The volume per atom of CdHgTeS (R3m) should come to 29.27 Å³, within 0.04 Å³. Calculations in UPET 0.3.1 with PET-OMAD-S show at which biaxial strain in the (10-10) plane this happens. Runs are possible only at -1.5, -0.75, 0, +0.75 and +1.5 %.

We start at 0 % and get 29.49 Å³.

The value so far is too high. Since stretching a crystal usually gives it more volume, the next run uses -1.5 %. It gives 29.08 Å³.

By a straight line through the two latest runs, the target falls at about -0.80 %. The closest setting, -0.75 %, yields 29.27 Å³.

The result is close enough to the target of 29.27 Å³. The search stops here.